We determine the pressure at which the lattice parameter a of LuYTa2O8 (P2) reaches 5.0435 Å to within 0.0020 Å, using PBEsol calculations performed with VASP 6.6.1. Runs could be performed exclusively at 0, 1.5, 3 and 4.5 GPa, and no intermediate settings were considered.

The search starts at 0 GPa and returns 5.0648 Å. The value obtained so far is too high. Since pressure usually shortens the lattice parameters, the next run used 1.5 GPa, which gave 5.0538 Å. A straight line through the last two runs reaches the target at approximately 2.9 GPa. The nearest available setting, 3 GPa, gives 5.0430 Å. This falls within the tolerance, and the search is accordingly concluded.